Density of Zr2TiSnTe8 (P2/m) as a function of strain along [100] under uniaxial stress

Calculations with GPAW 26.7.0 at the PBE+D3(BJ) level are used to find the strain along [100] under uniaxial stress at which Zr2TiSnTe8 (P2/m) has a density of 6.48 g/cm³ ± 0.01 g/cm³. No runs are provided outside the set 0, +1, +2 and +3 %.

Starting value: 6.56 g/cm³ at +1 %.

+3 % is chosen next. The value so far is too high, and stretching a crystal usually lowers its density. The run with +3 % gives 6.48 g/cm³.

This value meets the target within the tolerance, and the search is finished after two runs.